**Crystals that contain bismuth screened by band gap**

We have 10 crystals that contain bismuth to choose from. We want one with a band gap of 1.405 eV, give or take 0.100 eV. Each candidate is calculated in turn with TASK in GPAW 26.7.0. The geometry of each crystal was relaxed earlier, using PBEsol.

Here is the mean atomic mass of each candidate. These values are already known.

| candidate | structure | mean atomic mass (u) |
|---|---|---|
| ScBiTeO2 | I4mm | 82.71 |
| YPdBi | half-Heusler | 134.77 |
| SrMg2Bi2 | P-3m1 | 110.84 |
| ZrCoBi | half-Heusler | 119.71 |
| GaBiO3 | Imma | 65.34 |
| Mg3BiH3 | Pm-3m | 40.70 |
| CaRuPbBiO6 | F-43m | 65.33 |
| YNiBi | half-Heusler | 118.86 |
| Ge2Bi2Te3Se2 | Cm | 122.66 |
| Sc3BiO6 | R3 | 43.98 |

Among crystals that contain bismuth, a higher mean atomic mass mostly goes with a smaller band gap, according to earlier results. That helps us pick the next candidate. We start with YPdBi. The result is 0.293 eV. We are below the target. So we look for a lower mean atomic mass. SrMg2Bi2, at 110.84 u, gives 2.052 eV. The linear estimate from the last two results is a mean atomic mass of about 119.64 u. ZrCoBi, at 119.71 u, is the nearest one left. Its result is 1.306 eV. That is close enough to 1.405 eV. This crystal is the one we wanted.